Which of 10 crystals of the Cu3Au type has a Young's modulus of 120 GPa, within 10 GPa? The Young's modulus is calculated with r2SCAN in GPAW 26.7.0, one candidate at a time.

From earlier calculations, the candidates have the following volumes per atom.

```
candidate  volume per atom (Å³)
NbRu3                     14.55
CaIn3                     25.54
ZrZn3                     16.43
LaTl3                     28.57
TiZn3                     14.64
LuPd3                     16.70
YPd3                      17.22
TaRu3                     14.58
LiAu3                     16.59
Mg3Sn                     22.07
```

In earlier results for crystals of the Cu3Au type, volumes per atom and Young's moduli mostly move in opposite directions, a larger volume per atom going with a lower Young's modulus. This guides the choice.

The first run, for LiAu3, gives 75 GPa.

Below the target, so a smaller volume per atom is needed: NbRu3, at 14.55 Å³, gives 348 GPa.

A linear estimate places the target near a volume per atom of 16.25 Å³. Of the remaining candidates, ZrZn3 (16.43 Å³) is closest and yields 128 GPa.

This crystal is therefore the answer, found after three runs.